For TiCu (P4/nmm), the biaxial strain in the (110) plane is varied until the volume per atom equals 14.246 Å³ within 0.060 Å³. All runs use EAM in LAMMPS. Runs can be performed at the following settings only: -3, -1.5, 0, +1.5 and +3 %.

The search begins at -1.5 %, which gives 14.549 Å³. The value so far is too high. Since stretching a crystal usually gives it more volume, -3 % was run next. It gave 14.248 Å³. This is within the tolerance of the target, and the search ends.